Which of 13 crystals of space group Pmmm that contain palladium has a maximum zone-centre phonon frequency without LO shift of 232.1 cm⁻¹, within 3.0 cm⁻¹? The maximum zone-centre phonon frequency without LO shift is calculated for one candidate at a time with EAM in LAMMPS.

Known from earlier work, the bulk modulus of each candidate is shown below.

```
candidate   bulk modulus (GPa)
FePdPt2                 255.05
Fe2Ni5Pd                151.07
Co3Ni7PdPt              180.82
Fe2CoNi4Pd              153.53
FePd2Pt3                256.87
Co2PdPt                 222.29
FePd3                   194.79
CoNiPd2                 173.71
Ni3Pd                   150.72
Co3Pd                   176.40
FeCoPd2                 185.89
NiPdPt2                 248.18
FePd2Pt                 227.22
```

Earlier results for crystals of space group Pmmm that contain palladium show that those with a higher bulk modulus mostly have a lower maximum zone-centre phonon frequency without LO shift. This guides the choice among the candidates. The calculation for Co3Pd, the first candidate, gives 284.4 cm⁻¹. The result is above the target. We turn to NiPdPt2, whose bulk modulus is higher at 248.18 GPa, and obtain 217.9 cm⁻¹. The last two results, joined by a straight line, reach the target at a bulk modulus of about 232.85 GPa. Next comes FePd2Pt, the closest left at 227.22 GPa, which gives 235.1 cm⁻¹. The search stops here, since this crystal meets the requirement. It took three runs.